## Band gap across crystals that contain carbon: search for a target value

Goal: a band gap of 6.42 eV (tolerance 0.20 eV) among 13 crystals that contain carbon. Method: HSE06@PBE in GPAW 26.7.0, one candidate per run. All structures used here had first been relaxed with PBE.

The candidates and their known mean atomic mass are as follows.

\begin{tabular}{lrr}
\hline
candidate & structure & mean atomic mass (u) \\
\hline
SiCO4 & C222\_1 & 17 \\
BaC2 & C2/c & 54 \\
Si3C & R3 & 24 \\
GeC3 & P-4m2 & 27 \\
GeSe4C & Cc & 67 \\
NbGaC2 & P6\_3mc & 47 \\
Li2CO3 & C2/m & 12 \\
BaMgC2O6 & R-3c & 28 \\
SrHfCO & R3m & 74 \\
NbTlC2 & P6\_3mc & 80 \\
Si3C5 & P-43m & 18 \\
SiGeC4N8 & P-43m & 19 \\
GeSiC2 & I-42d & 31 \\
\hline
\end{tabular}

For crystals that contain carbon, earlier results show that a higher mean atomic mass mostly goes with a smaller band gap, and I choose the next candidate on that basis. I started with Si3C and obtained 0.88 eV. Since the value falls short of the target, I took Li2CO3, whose mean atomic mass is lower at 12 u. The result was 6.58 eV. This is the crystal the search was meant to find, and no further candidates need checking.